The aim here is to find the strain along [111] under uniaxial stress at which the transverse strain of Zr6ZnNi (Pm-3) reaches 0.802 % within 0.080 %, using PBEsol calculations in VASP 6.6.1. Runs are available at -1.6, -0.8, +0.8 and +1.6 % and at no other settings, which means the setting in question can only be one of these.

At +0.8 %, the first value obtained is -0.357 %. It is known that a crystal that is stretched in one direction usually shrinks across it. With the current value too low, this pointed the search toward -0.8 %, and the run there gave 0.399 %. A linear estimate from the last two results places the target near -1.65 %. The closest setting available is -1.6 %, where the value is 0.827 %. That is close enough to 0.802 % to fall within the tolerance, and no further runs were needed.